This memo describes a search for the strain along [11-20] under uniaxial stress at which Al2Ga2AsN3 (P3m1) has a transverse strain of -0.22 %, within 0.05 %. Each run is a calculation with PBE in VASP 6.6.1. The available settings are limited to -2, -1, +1 and +2 %, and no runs are possible between or beyond them.

Starting at +2 %, the calculation gives -0.44 %. So far the result is too low. It is known that a crystal that is stretched in one direction usually shrinks across it, and this points to -1 % as the next setting. That run gives 0.25 %. The straight line through the last two points crosses the target at about +1.0 %. Running at +1 %, the closest available setting, gives -0.21 %. The value falls within the tolerance of the target, which completes the search in three runs.